# Which of the crystals that contain gallium has the band gap we want

Our task is to find, among 11 crystals that contain gallium, a crystal with a band gap of 2.16 eV, within 0.09 eV. Each candidate gets its own PBEsol calculation in Quantum ESPRESSO 7.5.

We know the volume per atom of every candidate from earlier calculations. The table shows them.

| candidate | structure | volume per atom (Å³) |
|---|---|---|
| La4AlGa3O12 | R-3 | 11.5 |
| AlGa3Sb3N | Pmm2 | 22.8 |
| Al4GaP5 | R3m | 20.4 |
| Ga5InSb5P | Pmm2 | 27.9 |
| YAl3Ga2N6 | P3m1 | 11.9 |
| AlGaAu2S4 | I-4 | 20.6 |
| Ga2InB2P5 | I-4m2 | 17.2 |
| AlGaBi2Sb4 | I-42m | 35.2 |
| Ga5InSb5N | Pmm2 | 25.8 |
| GaInN2 | Pna2_1 | 13.3 |
| Al2GaPN2 | P3m1 | 13.6 |

We lean on a trend from earlier results. In crystals that contain gallium, the ones with a larger volume per atom mostly show a smaller band gap, and that tells us where to look.

We begin with AlGaAu2S4 and get 0.31 eV. The result is below the target, so we go for a smaller volume per atom. With La4AlGa3O12, at 11.5 Å³, we get 4.20 eV. A straight line through the last two results aims at a volume per atom near 16.3 Å³. So we run Ga2InB2P5, whose volume per atom of 17.2 Å³ is the closest left, and get 0.36 eV. If we draw a straight line through the last two points, the target sits near a volume per atom of 14.5 Å³. The closest remaining candidate is Al2GaPN2, at 13.6 Å³, and it gives 0.00 eV. With Al2GaPN2, we move further from the target instead of closer. So volume per atom doesn't decide everything, and we go on. Since we're below the target, we try YAl3Ga2N6, with its smaller volume per atom of 11.9 Å³. It gives 2.14 eV. This crystal fits 2.16 eV, and the search ends here after five runs.